We look for a crystal among 13 sheets that contain selenium with a minimum direct gap of 1.31 eV. A deviation of up to 0.03 eV is accepted. Each candidate is calculated separately with the unnamed code at the rVV10 level.

The table below shows the mean nearest-neighbour distance for each candidate. These values come from earlier calculations.

| candidate | form | mean nearest-neighbour distance (Å) |
|---|---|---|
| GeSnSe2 | single layer | 2.658 |
| Bi4Se3S3 | single layer | 2.757 |
| PtSnSe4 | 4 layers | 2.608 |
| Zr2Hf3SeS9 | 2 layers | 2.579 |
| AlIn3Se4 | 4 layers | 2.588 |
| WMoSe4 | 2 layers | 2.569 |
| SnBiSbSe4 | 2 layers | 2.942 |
| Th2SeS5 | 2 layers | 2.544 |
| Ga2TeSe | 2 layers | 2.550 |
| Pt2Sn2Se5S3 | single layer | 2.541 |
| GaIn5Se6 | 2 layers | 2.648 |
| GeBi2Te3Se | single layer | 3.014 |
| Sn3Se3S | single layer | 2.697 |

In earlier results for sheets that contain selenium, candidates whose mean nearest-neighbour distance is larger mostly have a minimum direct gap that is smaller. We rely on this when choosing.

1. For GeBi2Te3Se, the first candidate, we get 0.83 eV.
2. Too low. We move to a smaller mean nearest-neighbour distance and try Bi4Se3S3 (2.757 Å). The result is 1.12 eV.
3. A linear estimate from the last two points suggests a mean nearest-neighbour distance near 2.589 Å. The closest remaining crystal is AlIn3Se4, at 2.588 Å. The result is 1.30 eV.

The result is close enough to the target. So this crystal is the one we wanted.